Searching over the biaxial strain in the (001) plane to reach a target strain normal to the plane for ZrHfMo2Si2 (Pmc2_1)

For ZrHfMo2Si2 (Pmc2_1), we looked for the biaxial strain in the (001) plane at which the strain normal to the plane was −1.039 %, give or take 0.100 %. We ran PET-OMat-S in UPET at one setting after another. We restricted ourselves to -1.6, -0.8, +0.8 and +1.6 %, because no calculations could be carried out at any other setting.

Our first run was at +1.6 %. It gave −1.279 %. We were too low at this stage. Since a crystal that is stretched in a plane usually gets thinner across it, we moved to +0.8 %, on the side that should correct this. That run gave −0.601 %. The results for +0.8 % and +1.6 % lay on either side of the target of −1.039 %, but each was outside the tolerance. Because +0.8 % and +1.6 % were adjacent settings, the search stopped here. The nearest result came from +1.6 %, at −1.279 %. Interpolating linearly, we found that the target would be met at about +1.32 %.